### Tuning the band gap of AlAgCl4 (C2/m) by number of layers

The number of layers giving AlAgCl4 (C2/m) a band gap of 4.769 eV (within 0.010 eV) is sought. Each run uses HSE06@PBE in GPAW 26.7.0. Structures relaxed beforehand with PBE+D3(BJ). Runs are available only at 1, 2, 3 and 4 layers.

Run 1, at 2 layers: 4.647 eV. To see which way to go from a value that is too low, run at 4 layers. It gives 4.513 eV.

Wrong direction. Next at 1 layer, on the other side: 4.773 eV. This is within the tolerance around the target of 4.769 eV, so the search ends here after three runs.